This section shows how the pressure needed for a band gap of 3.371 eV in HfSnO3 (cubic perovskite) can be found by calculation. We accept a deviation of 0.006 eV and use GLLB-SC in GPAW. The geometry of each crystal was fixed in advance by a relaxation with PBEsol. The calculations can be carried out only at the following settings: 0, 3, 6 and 12 GPa.

Our starting point is 0 GPa, which gives 3.491 eV.

Since the first run sat at the edge of the available settings and its value was too high, the remaining settings all lie on one side. Of these, 6 GPa is tried next and gives 3.425 eV.

A straight line through the last two results reaches the target at about 10.9 GPa. The nearest available setting is 12 GPa, which gives 3.368 eV.

The result meets the target of 3.371 eV within the tolerance, and no further runs are needed.